Finding the pressure that gives CoNi (P4/mmm) its desired maximum atomic spin moment

At which pressure does the maximum atomic spin moment of CoNi (P4/mmm) reach 1.68 μB, within 0.01 μB? Calculations with PBEsol in Quantum ESPRESSO 7.5 are used to answer this question. Within this study, a crystal can be computed at 0, 5, 10 and 15 GPa only.

A first calculation at 10 GPa yields 1.71 μB. The result is too high. To learn which way the value moves, a second calculation is made at 0 GPa, which returns 1.76 μB. A straight line through the previous two results meets the target at approximately 16.0 GPa. Running at the nearest available setting, 15 GPa, gives 1.68 μB. With this result inside the tolerance, the search is complete after three runs.